### Matching a target surface energy within a set of films with (11-20) faces

This search asks which of 13 films with (11-20) faces reaches a surface energy of 1.3 J/m², within 0.1 J/m². The surface energy is computed for a single candidate at each step, with MACE-MPA-0+D3(BJ) in MACE 0.3.16.

Earlier work has given us the mean nearest-neighbour distance for all candidates, shown in the following table.

| candidate | crystal structure | film | mean nearest-neighbour distance (Å) |
|---|---|---|---|
| LiNbO3(11-20) | R3c | 7.8 Å | 1.9006 |
| GaAlSb2(11-20) | R3m | 4.4 Å | 2.6360 |
| AlInP2(11-20) | R3m | 6.1 Å | 2.3800 |
| LuGaO3(11-20) | R3c | 8.1 Å | 1.9394 |
| InSb(11-20) | wurtzite | 7.0 Å | 2.8138 |
| InGaZnO4(11-20) | R3m | 6.6 Å | 1.9610 |
| ZnSiN2(11-20) | P3m1 | 6.1 Å | 1.7585 |
| MgO(11-20) | wurtzite | 8.3 Å | 1.9445 |
| In5Sb2AsP2(11-20) | R3m | 4.4 Å | 2.6040 |
| Mg4Te3Se(11-20) | P3m1 | 4.5 Å | 2.6417 |
| ScGaN2(11-20) | P3m1 | 8.5 Å | 1.9445 |
| NaBiS2(11-20) | R-3m | 6.0 Å | 2.7867 |
| GaP(11-20) | wurtzite | 7.8 Å | 2.3297 |

Earlier results for films with (11-20) faces show that those with a larger mean nearest-neighbour distance mostly have a lower surface energy. We use this to guide the choice.

First up is MgO(11-20). Its surface energy is 1.7 J/m². With the result above the target, the next choice is GaP(11-20), which has a larger mean nearest-neighbour distance of 2.3297 Å. Its result is 0.9 J/m². The value falls short, so we look for a smaller mean nearest-neighbour distance. InGaZnO4(11-20) has 1.9610 Å and gives 1.3 J/m². With this result within the tolerance, we have found our crystal after three runs in total.